### Setting the density of CuAgS (Cmcm) through the biaxial strain in the (100) plane

Which biaxial strain in the (100) plane brings the density of CuAgS (Cmcm) to 6.20 g/cm³? We accept anything within 0.01 g/cm³. To find out, we run PET-MAD-S 1.6 in UPET 0.3.1. The catch is that runs exist for 0, +0.75, +1.5 and +2.25 % and for nothing in between.

The search begins at 0 %, which gives 6.25 g/cm³.

The value came out too high. What we know is that stretching a crystal usually lowers its density. So +1.5 % is the sensible next step. It gives 6.16 g/cm³.

From a straight line through the last two runs, the target sits at roughly +0.83 %. Running at +0.75 %, the closest option, gives 6.20 g/cm³.

That result falls inside the tolerance. The search ends here, with three runs in total.